I looked for the biaxial strain in the (001) plane that brings the mean nearest-neighbour distance of W4Mo3 (Fmm2) to 2.6998 Å, within 0.0020 Å, using PET-OMAD-S in UPET and trying one setting after another. I should add that I can only run the calculations at -1.5, -1, -0.5 and 0 % and at nothing in between.

To begin with I tried -1.5 %, which gave 2.6849 Å. The value so far was too low, and since stretching a crystal usually moves its atoms apart, the next setting had to lie on the side that corrects this. I chose -0.5 %, which gave 2.7121 Å. A straight line through the last two runs reaches the target at about -0.95 %, and the nearest setting available is -1 %, which gave 2.6985 Å. Since this lies within the tolerance, the search was complete after three runs.